The task is to find which of 9 crystals that contain silicon has a Debye temperature of 176 K, within 20 K. The Debye temperature is calculated for one candidate at a time with r2SCAN+D3(BJ) in VASP.

The table below lists the mean nearest-neighbour distance of each candidate, taken from earlier calculations.

```
candidate,mean nearest-neighbour distance (Å)
Si2SnC (I-42d),2.1085
Sr2Si (antifluorite),3.2861
SiC (zinc blende),1.8797
Ca2Si (antifluorite),3.0846
Ba2Si (antifluorite),3.4559
Si2GeC (I-42d),2.0431
Mg2Si (antifluorite),2.7229
MgSiAs2 (I-42d),2.4117
Si4GeSnC2 (I-4),2.0711
```

For crystals that contain silicon, earlier results indicate that the Debye temperature is mostly lower where the mean nearest-neighbour distance is larger. This trend is used to select the next candidate.

Mg2Si is calculated first. Its Debye temperature is 610 K. Since the value exceeds the target, the search moves to a larger mean nearest-neighbour distance and takes Ba2Si (3.4559 Å). Its result is 166 K. The target of 176 K is met by Ba2Si, which gives 166 K.